**Tuning the mean nearest-neighbour distance of Si2N2O (Cmc2_1) by varying the share of Si replaced by Ge**

At which share of Si replaced by Ge does the mean nearest-neighbour distance of Si2N2O (Cmc2_1) reach 1.76 Å, within 0.01 Å? Answered by LDA calculations in CP2K. Runs are possible only at 0, 25, 50, 75 and 100 %.

Start at 75 %, giving 1.71 Å. Below target, direction unknown. Second run at 25 %: 1.67 Å.

Away from the target. Switching to the other side, 100 % gives 1.76 Å. That meets the target of 1.76 Å within tolerance after three runs. Search complete.